At which biaxial strain in the (0001) plane does the mean nearest-neighbour distance of C (R-3m) come to 1.3958 Å, within 0.0030 Å? This was answered with LDA calculations in GPAW. Runs were possible only at -2, -1, 0, +1 and +2 %.

Run 1 was made at 0 % and gave 1.4107 Å.
The value so far was too high. Since stretching a crystal usually moves its atoms apart, the next run used −2 %, which gave 1.3825 Å.
A straight line through the two latest runs gave about −1.1 % for the target, so the next run was at −1 %, the closest available. It gave 1.3966 Å.
The search stopped at −1 %, where the result of 1.3966 Å met the target.